## Screening crystals of space group R-3m that contain platinum for a given degree of spin polarisation near the Fermi level

The aim is to find, among 13 crystals of space group R-3m that contain platinum, one with a degree of spin polarisation near the Fermi level of 59.37 %, within 3.00 %. Candidates are calculated one after the other with r2SCAN in VASP 6.6.1. The crystal structures were relaxed beforehand with PBEsol.

For each candidate, the mean atomic mass is known in advance. The table lists it.

```
candidate   mean atomic mass (u)
MnGa2Pt4Re                 145.1
Co2PtRh                    104.0
MnAl2Pt4Ir                 135.2
Fe2NiPt                     91.4
Nb2FePt3                   137.8
CoNi2Pt                     92.8
Hf2FePt3                   166.3
MnFeCo3Pt3                 109.1
FeNi2Pt                     92.1
MnNi2Pt                     91.9
MnAl2Pt4Ru                 123.8
CoPt                       127.0
CoNiPt4Ru2                 137.5
```

Previous results on crystals of space group R-3m that contain platinum indicate that the degree of spin polarisation near the Fermi level is mostly lower when the mean atomic mass is higher. This trend directs the search. The search starts with CoNi2Pt, which gives 72.02 %. This is too high, so the next candidate has a higher mean atomic mass: Co2PtRh, with 104.0 u. It gives 67.97 %. Linear estimate from the last two results: a mean atomic mass of about 127.8 u. The closest remaining candidate is CoPt, at 127.0 u. Result: 62.31 %. This crystal is the one sought, and the search stops after three runs.